We search among 13 films with (100) faces for one with an ionisation energy of 6.47 eV within 0.09 eV, computing one candidate at a time with PBEsol in VASP.

The following table gives the mean nearest-neighbour distance of the candidates, as obtained in earlier calculations.

| candidate | crystal structure | film | mean nearest-neighbour distance (Å) |
|---|---|---|---|
| HfGeO4(100) | I-4m2 | 5.7 Å | 1.8571 |
| AlIn4As5(100) | I-4m2 | 8.5 Å | 2.5710 |
| SiGeSn2O8(100) | Cmm2 | 9.6 Å | 1.8545 |
| Zn5TeSe2S2(100) | Imm2 | 4.0 Å | 2.3165 |
| Al3InO6(100) | – | 12 Å, In at the surface | 1.8040 |
| ZrO2(100) | Pca2_1 | 10.5 Å | 2.0292 |
| CsInSe3(100) | P2_1/c | 8.0 Å | 2.7156 |
| Mg5ZnO6(100) | C2/m | 19.0 Å | 2.1000 |
| GaIn2As3(100) | I-4m2 | 6.3 Å | 2.5516 |
| Zn2CdSeS2(100) | Imm2 | 3.9 Å | 2.2968 |
| Ga5As4P(100) | Imm2 | 6.0 Å | 2.4048 |
| MgZnHgTe3(100) | Imm2 | 6.7 Å | 2.6881 |
| Te8S(100) | C2 | 7.4 Å | 2.7033 |

Among films with (100) faces, a larger mean nearest-neighbour distance has mostly gone together with a lower ionisation energy in earlier results, and the search makes use of this. We begin with Al3InO6(100) and find 6.58 eV. Since the result is too high, we go to a larger mean nearest-neighbour distance: HfGeO4(100), at 1.8571 Å, gives 6.43 eV. The result lies within the tolerance. We take this crystal as the answer and end the search.